Calculations with SevenNet-0 in SevenNet determine at which biaxial strain in the (001) plane the volume per atom of ZnSe (zinc blende) reaches 23.518 Å³ within 0.020 Å³. Computations were restricted to -2.4, -1.6, -0.8 and 0 %.

A first run at 0 % gives 23.648 Å³.

As stretching a crystal usually gives it more volume and the result so far is too high, the search moves to -0.8 %, giving 23.517 Å³.

The result matches the target of 23.518 Å³ within tolerance, and no further runs are needed.

By interpolation, the value would be exactly 23.518 Å³ at about -0.794 %.